Which value of the strain along [111] under uniaxial stress gives HfN (rock salt) the required volume per atom

In this exercise we ask at which strain along [111] under uniaxial stress the volume per atom of HfN (rock salt) reaches 11.436 Å³, within 0.005 Å³. We answer it with PBEsol calculations in the unnamed plane-wave code. Only the settings -0.8, 0, +0.8 and +1.6 % are open to us, so we work with these.

We start at 0 %. The result is 11.404 Å³. With the result too low, we use a piece of physics: stretching a crystal usually gives it more volume. That puts the next setting at +0.8 %, and the calculation gives 11.437 Å³. We are within the tolerance now, and the search stops.